Calculations with PBE+U in VASP were used to determine the pressure at which the density of BaSrCoNiO5 (Pmmm) reaches 6.161 g/cm³, within 0.020 g/cm³. No settings other than 0, 2, 4 and 8 GPa were considered in the calculations.

The search is started at 8 GPa, where 6.348 g/cm³ is obtained.

The next run used 2 GPa, which gave 6.077 g/cm³. This setting was chosen on the side indicated by physics, since pressure raises the density and the preceding value was too high.

The last two runs, joined by a straight line, place the target at about 3.9 GPa. At 4 GPa, the nearest setting available, 6.172 g/cm³ is obtained.

This value lies within the tolerance, so the search was concluded after three runs.